**Searching crystals of space group P6_3/mmc for a set mean nearest-neighbour distance**

Among 16 crystals of space group P6_3/mmc, the aim was a mean nearest-neighbour distance of 2.4929 Å to within 0.0500 Å. Each candidate was calculated in turn with LDA in SIESTA. The mean atomic mass was already known for each candidate and is listed below.

<table>
<tr><th>candidate</th><th>mean atomic mass (u)</th></tr>
<tr><td>GaCuO2</td><td>41.3</td></tr>
<tr><td>NaYO2</td><td>36.0</td></tr>
<tr><td>ZnTe</td><td>96.5</td></tr>
<tr><td>ZnSn3</td><td>105.4</td></tr>
<tr><td>PbTe</td><td>167.4</td></tr>
<tr><td>GaTe</td><td>98.7</td></tr>
<tr><td>InC</td><td>63.4</td></tr>
<tr><td>KMgBO3</td><td>20.4</td></tr>
<tr><td>Li3Sb</td><td>35.6</td></tr>
<tr><td>InCuO2</td><td>52.6</td></tr>
<tr><td>ZrAs</td><td>83.1</td></tr>
<tr><td>Mg2HgPt</td><td>111.1</td></tr>
<tr><td>AlCuO2</td><td>30.6</td></tr>
<tr><td>LiSnPb</td><td>110.9</td></tr>
<tr><td>Si</td><td>28.1</td></tr>
<tr><td>AgSnB</td><td>79.1</td></tr>
</table>

The choice was guided by earlier results for crystals of space group P6_3/mmc: a higher mean atomic mass mostly went with a larger mean nearest-neighbour distance. The mean nearest-neighbour distance of KMgBO3, the first candidate, was 1.7091 Å. Too low: the next choice was ZnTe, whose mean atomic mass was higher at 96.5 u. The result was 2.6138 Å. Following a straight line through the last two points to a mean atomic mass of about 86.3 u, we chose ZrAs (83.1 u). The result was 2.6710 Å. Against the rule, the result for ZrAs was further from the target. Factors other than the mean atomic mass played a part, and the search went on. Since the result was too high, we chose InC, with a lower mean atomic mass of 63.4 u. It gave 2.2019 Å. From a straight line through the two latest results, the target lay near a mean atomic mass of 75.6 u. We took AgSnB, at 79.1 u, and obtained 2.4743 Å. This was the crystal the search had been looking for, found after five runs.